## Choice of biaxial strain in the (001) plane for a required density in NiPt2IrSi4 (Pm)

This memo tracks a search on NiPt2IrSi4 (Pm). The biaxial strain in the (001) plane is varied until the density is 11.71 g/cm³ within 0.03 g/cm³. All runs use PBEsol in VASP 6.6.1. We can run at -4.5, -3, -1.5 and 0 % and at no other setting.

At 0 %, the first calculation gives 11.19 g/cm³. It is known that stretching a crystal usually lowers its density. The value is too low, so -1.5 % is the next setting. It gives 11.37 g/cm³. A straight line through the last two runs reaches the target at about -4.3 %. The nearest available setting is -4.5 %. It gives 11.73 g/cm³. The target was 11.71 g/cm³. This result is within the tolerance, so the search stops.